# Finding the biaxial strain in the (0001) plane that gives Ba3CaNb2O9 (P6_3/mmc) its wanted band gap

Calculations with r2SCAN in VASP tell us at which biaxial strain in the (0001) plane the band gap of Ba3CaNb2O9 (P6_3/mmc) equals 3.610 eV within 0.010 eV. Only the settings -2, -1, 0, +1 and +2 % are available for a run, and the search stays within them.

A first run at 0 % returns 3.680 eV. Too high, and with only one run we cannot yet choose a direction. At +1 %, the second run yields 3.612 eV. The search ends here, since the result matches 3.610 eV within the tolerance.